Using GFN1-xTB in tblite, the biaxial strain in the (001) plane is varied until the band gap of SiC7 (P-43m) lies within 0.03 eV of 4.64 eV. Runs are possible at 0, +0.8, +1.6 and +2.4 % only, so the answer has to be one of these settings.

A first run is made at +1.6 % and gives 4.17 eV. A second run at 0 % is needed, because the value is too low and one point alone does not show the direction. It gives 4.64 eV. Here the target of 4.64 eV is met within the tolerance, after two runs in total.